## The biaxial strain in the (0001) plane at which MoS2 (R3m) reaches a given in-plane stress

To find the biaxial strain in the (0001) plane at which MoS2 (R3m) has an in-plane stress of -2.521 GPa (within 0.500 GPa), calculations were run with LDA using SIESTA. The data set contains runs for -1.5, -0.75, +0.75 and +1.5 %, and for no other settings.

The first run, at +0.75 %, gives 2.184 GPa. The value so far is too high. Since more stretching needs more tensile stress, the next run uses -0.75 %, which gives -2.302 GPa. Since this falls within the tolerance, the search is complete.